For V2RuMo (Heusler) we search for the pressure that gives a lattice parameter a of 6.043 Å within 0.002 Å. Each run is a MACE-MPA-0 calculation in MACE 0.3.16. Calculations can be done at 0, 1.5, 3, 4.5 and 6 GPa, and at no other setting.

We start at 0 GPa and get 6.084 Å. The current result is too high. It helps to recall that pressure usually shortens the lattice parameters. Following that, we moved to 1.5 GPa, with a result of 6.073 Å.

A linear estimate from the last two runs points to about 5.6 GPa. We run at the closest available setting, 6 GPa, and get 6.042 Å. That meets the target of 6.043 Å within the tolerance, so no further runs are needed.